At what biaxial strain in the (110) plane is the in-plane stress of LaRu2Ge2 (I4/mmm) equal to 4.4 GPa, within 0.5 GPa? We answer with PBEsol runs in the unnamed plane-wave code. Runs are possible only at -2, -1, +1 and +2 %.

We begin at −2 % and obtain −5.7 GPa. Because more stretching needs more tensile stress, a result that is too low calls for −1 % next. It gives −2.7 GPa. The last two runs, joined by a straight line, meet the target at about +1.4 %. At +1 %, the nearest setting, the result is 2.5 GPa. Drawing a straight line through the last two points puts the target near +1.7 %. We run the nearest setting, +2 %, and get 4.7 GPa. This lies within the tolerance, so the search ends after four runs.